Calculations with r2SCAN in the unnamed code are made, one candidate after another, to find which of 9 crystals that contain cadmium reaches a degree of spin polarisation near the Fermi level of 96 % within 3 %. Earlier calculations provide the volume per atom for every candidate. These values are given in the following table.

```
candidate          volume per atom (Å³)
GdCd (CsCl type)                   26.6
MgCd2NiO4 (P3m1)                   13.8
CdCu2SnO4 (P-3m1)                  14.4
CdNiO2 (P3m1)                      13.6
Pr3CdC (Pm-3m)                     27.0
MgCd2CoO4 (P3m1)                   14.0
VCd3 (I4/mmm)                      19.9
HfCdCu2O4 (P-3m1)                  14.0
Mn3CdGe2 (P6/mmm)                  17.4
```

For crystals that contain cadmium, previous results indicate that the degree of spin polarisation near the Fermi level is mostly lower where the volume per atom is larger. The choice of the next candidate is based on this trend.

1. Pr3CdC is calculated first and gives 76 %.
2. The value lies below the target. The search therefore turns to VCd3, whose volume per atom of 19.9 Å³ is smaller, and obtains 24 %.
3. Against the expected tendency, VCd3 lies further from the target. Evidently the volume per atom does not determine the result alone. The search proceeds. Being too low, this result points to a crystal with a smaller volume per atom. The choice falls on MgCd2NiO4 (13.8 Å³), which yields 88 %.
4. Being too low, this result points to a crystal with a smaller volume per atom. The choice falls on CdNiO2 (13.6 Å³), which yields 94 %.

The calculation for CdNiO2 gives 94 %, which satisfies the target of 96 %. In all, four runs were made.